### Selecting from crystals that contain iodine by band gap

Which of 8 crystals that contain iodine has a band gap of 1.26 eV, within 0.03 eV? We compute the band gap one candidate at a time with PBE+D4 in VASP. The geometries come from an earlier PBE+D3(BJ) relaxation. The mean atomic mass is already known for all candidates:

```
candidate,structure,mean atomic mass (u)
InTeI,P2_1/c,123.1
CdI2,P6_3mc,122.1
BiTeI,P2_1/c,154.5
SbTeI,P2_1/c,125.4
BiSbS2I2,Pmn2_1,108.1
BiSbSe2I2,P2_1/m,123.7
LaBiI2O2,P4mm,105.6
AuTeI,P2_1/c,150.5
```

Among crystals that contain iodine, a higher mean atomic mass has mostly gone with a smaller band gap in earlier results. The choice follows this. For SbTeI, the first candidate, the result is 0.84 eV. Since the value is too low, we pick BiSbS2I2 with its lower mean atomic mass (108.1 u) and obtain 1.56 eV. Too high. Next is CdI2, with the higher mean atomic mass of 122.1 u, giving 2.16 eV. Contrary to the rule of thumb, CdI2 moved the result away from the target. The mean atomic mass alone does not decide, and the search continues. Since the value is too high, we pick BiSbSe2I2 with its higher mean atomic mass (123.7 u) and obtain 1.25 eV. That matches 1.26 eV within tolerance, and this crystal is the one looked for, found after four runs.